At what share of Nb replaced by V does TaNbN2 (P321) reach a lattice parameter a of 5.19 Å, within 0.01 Å? I addressed this with a series of PBEsol calculations in Quantum ESPRESSO. Calculations can be carried out only at the following settings: 0, 33.3, 66.7 and 100 %.

My first run used 100 % and gave a value of 5.05 Å.

My first run, at an end of the range of settings, fell short of the target. With every remaining setting on one side of it, I continued with 33.3 % and obtained 5.14 Å.

I continued in the same direction to 0 %, as the last step had not gone far enough. This yielded 5.19 Å.

The result agrees with the target within the tolerance, and the search was complete after three runs.

The runs discussed so far are summarised below, in the order in which I made them.

| share replaced (%) | a (Å) |
|---|---|
| 100 | 5.05 |
| 33.3 | 5.14 |
| 0 | 5.19 |